**Reaching a set band gap in MgZnO2 (R-3m) by changing the biaxial strain in the (0001) plane**

For MgZnO2 (R-3m), which biaxial strain in the (0001) plane brings the band gap to 2.68 eV, within 0.02 eV? We calculate it with vdW-DF-cx, using Quantum ESPRESSO. We used structures already relaxed with PBEsol and did not relax them again. The available runs are at -4.5, -3, -1.5 and 0 % only.

The first calculation is at 0 %, and it gives 2.65 eV. The first run used a setting at the end of the range. Its result was too low. Only settings on one side remain. The next run uses -3 %. It gives 2.82 eV.

With the target between -3 % and 0 %, we pick -1.5 % in the middle range and get 2.74 eV. The two neighbouring settings -1.5 % and 0 % give results on either side of 2.68 eV, and both are outside the tolerance. 0 % is the nearer of the two, with 2.65 eV. If we connect the two results with a straight line, it meets 2.68 eV at about -0.5 %.

Here are all of those runs together, in the order we ran them.

| strain (%) | band gap (eV) |
|---|---|
| 0 | 2.65 |
| -3 | 2.82 |
| -1.5 | 2.74 |